Finding a target surface energy among films with (010) faces

Out of 10 films with (010) faces, we want one whose surface energy comes to 0.990 J/m², with a tolerance of 0.080 J/m². The surface energy is computed with PBEsol in SIESTA 5.4.2, one candidate after another.

The table below lists the mean nearest-neighbour distance of each candidate, taken from earlier calculations.

```
candidate      crystal structure    film  mean nearest-neighbour distance (Å)
Nb3CN2(010)                 Amm2  18.3 Å                                 2.07
HfO2(010)                 P2_1/c   7.7 Å                                 2.00
Cu3Pt(010)                  C2/m   8.1 Å                                 2.51
Nb2O5(010)                  Pmmn   6.5 Å                                 1.88
TiVSi4(010)                 Amm2   7.0 Å                                 2.45
Ni2Pt(010)                P2_1/m   5.3 Å                                 2.43
InPb(010)                   C2/m   6.9 Å                                 3.24
SrZn2Si2(010)               Imm2   6.6 Å                                 2.62
Sr2Si(010)                  Pnma  10.3 Å                                 3.10
TiSi(010)                   Pnma   7.3 Å                                 2.44
```

Earlier results for films with (010) faces show that those with a larger mean nearest-neighbour distance mostly have a lower surface energy. We use this to guide the choice. For Ni2Pt(010), the first crystal we try, the result is 2.860 J/m². The value is above the target, so we go to a larger mean nearest-neighbour distance. InPb(010), with 3.24 Å, gives 0.463 J/m². Fitting a straight line to the last two results gives a mean nearest-neighbour distance of about 3.06 Å. The best match left is Sr2Si(010) (3.10 Å), which comes out at 0.771 J/m². To bring the result up, we choose SrZn2Si2(010), whose mean nearest-neighbour distance of 2.62 Å is smaller. Its result is 0.976 J/m². Its value is close enough to 0.990 J/m², which makes it the crystal we wanted. The search took four runs.